I wanted to find the biaxial strain in the (111) plane at which CaS (rock salt) had a mean nearest-neighbour distance of 2.8474 Å, to within 0.0020 Å, and ran PBE+D3 calculations in Quantum ESPRESSO 7.5 to find it. Only the settings -0.8, 0, +0.8 and +1.6 % were available for runs, so I could not check anything in between.

At −0.8 %, the first result was 2.8233 Å.

The result so far was too low, and stretching a crystal usually moves its atoms apart. That pointed to +0.8 % as the next setting, which gave 2.8428 Å.

The step was in the right direction but too small. Going further to +1.6 % gave 2.8527 Å.

The search ended without a match. 2.8474 Å lay between the results for the neighbouring settings +0.8 % and +1.6 %, yet both missed it by more than the tolerance. I reported +0.8 %, which gave 2.8428 Å, as the closest. Linear interpolation between the two put the target at roughly +1.17 %.

For reference, these were all the runs, in the order they were done:

| strain (%) | mean nearest-neighbour distance (Å) |
|---|---|
| −0.8 | 2.8233 |
| 0.8 | 2.8428 |
| 1.6 | 2.8527 |